Which of these 11 crystals that contain oxygen comes to a volume per atom of 7.657 Å³ within 0.400 Å³? Candidates are taken one at a time, with PBEsol+D3(BJ) calculations in GPAW. The mean atomic mass of every candidate is already known and is listed below.

```
candidate  structure  mean atomic mass (u)
Ag3IO          Pm-3m                    93
AlAuO2      P6_3/mmc                    64
GeO2           Fd-3m                    35
Ba2NaBrO6      Fm-3m                    47
Ba2LiBrO6      Fm-3m                    46
AlHO2           Pnnm                    15
ZnSnO2          I4mm                    54
GeO2          rutile                    35
Ga2O3           R-3c                    37
LiGaO2          R-3m                    27
SiO2          rutile                    20
```

Earlier results for crystals that contain oxygen show that those with a higher mean atomic mass mostly have a larger volume per atom, which guides the choice here.

We begin with Ba2LiBrO6. Its volume per atom is calculated as 12.690 Å³. Since that is too high, SiO2 is run next for its lower mean atomic mass (20 u). It gives 7.857 Å³. This crystal meets the target of 7.657 Å³, so no further candidates need checking.